We want to find, among 9 films that contain indium, one with a surface energy of 0.39 J/m², give or take 0.03 J/m². I calculate the surface energy with PET-OMAD-S in UPET for one candidate after the other. Earlier calculations give the mean nearest-neighbour distance for every candidate, as follows:

| candidate | crystal structure | film | mean nearest-neighbour distance (Å) |
|---|---|---|---|
| InCuTeS(11-20) | R3m | 8.4 Å | 2.40 |
| In2SbP(11-20) | P3m1 | 6.6 Å | 2.60 |
| InSb(11-20) | wurtzite | 9.2 Å | 2.80 |
| Ga3InAs2P2(010) | Cm | 10.0 Å | 2.39 |
| YSc2InN4(100) | I-4m2 | 7.0 Å | 2.22 |
| AlIn2As3(100) | I-4m2 | 10.5 Å | 2.54 |
| Al2Ga2InP5(100) | Imm2 | 5.8 Å | 2.37 |
| Ti2InC(11-20) | P6_3/mmc | 6.2 Å | 2.25 |
| Al2Ga2InAs5(010) | Cm | 6.2 Å | 2.46 |

For films that contain indium, earlier results suggest that the mean nearest-neighbour distance and the surface energy mostly move in opposite directions: a larger mean nearest-neighbour distance tends to mean a lower surface energy. I chose the candidates with this in mind. Starting with Al2Ga2InP5(100), the result was 0.93 J/m². The value is too high, so the next choice was AlIn2As3(100), whose mean nearest-neighbour distance is larger at 2.54 Å. It came out at 0.59 J/m². A straight line through the last two results puts the target at a mean nearest-neighbour distance of about 2.64 Å. Of the candidates left, In2SbP(11-20) comes nearest, at 2.60 Å, and it gave 0.44 J/m². That is too high, so the next candidate has a larger mean nearest-neighbour distance: InSb(11-20), with 2.80 Å. It gave 0.38 J/m². That matches the target of 0.39 J/m² within the tolerance, so this is the crystal I was looking for. It took four runs to find it.